This section records a search for the biaxial strain in the (0001) plane at which the birefringence of SiC (P3m1) equals 0.086 to within 0.004. All runs used PBEsol in the unnamed code. The answer has to come from runs at -2.4, -1.2, 0, +1.2 and +2.4 %, as I cannot run at any other setting.

At 0 %, the first run gives 0.056. This is below the target. To learn which way to go, I made a second run at -1.2 % and obtained 0.075. The linear estimate from the last two runs is about -1.9 %. I used -2.4 %, the nearest setting available, and it gives 0.093. Between the adjacent settings -2.4 % and -1.2 %, the results bracket 0.086, but both miss it by more than the tolerance. The closest is -2.4 %, which gives 0.093. Interpolating linearly, I would expect 0.086 at about -1.9 %.